## Screening of crystals of four elements for a chosen band gap

The aim is to identify, among 9 crystals of four elements, one with a band gap of 0.51 eV (within 0.02 eV), calculating candidates one after another with vdW-DF-cx in VASP 6.6.1. All crystal structures were relaxed beforehand with rVV10.

For each candidate, the known mean atomic mass is given in the following table.

```
candidate          mean atomic mass (u)
GaInGe2Se5 (P3m1)                 80.52
GeSnTeSe (R3m)                    99.48
GaGe2BiSe5 (P3m1)                 90.98
WMo3Te4S4 (P3m1)                  92.53
ZrSnSeS3 (P3m1)                   64.18
HfSnSeS3 (P3m1)                   78.73
Ge2Te5SeC (P3m1)                  97.14
CdSnTeSe2 (R3m)                  103.33
PdPtSe4O10 (P-1)                  48.59
```

Among crystals of four elements, a higher mean atomic mass has mostly gone with a smaller band gap in earlier results, and the choice of candidates follows this trend.

First in line is PdPtSe4O10, yielding 0.59 eV. Too high. A crystal with a higher mean atomic mass is chosen, ZrSnSeS3 (64.18 u), and gives 0.51 eV. With 0.51 eV, ZrSnSeS3 meets the target after two runs.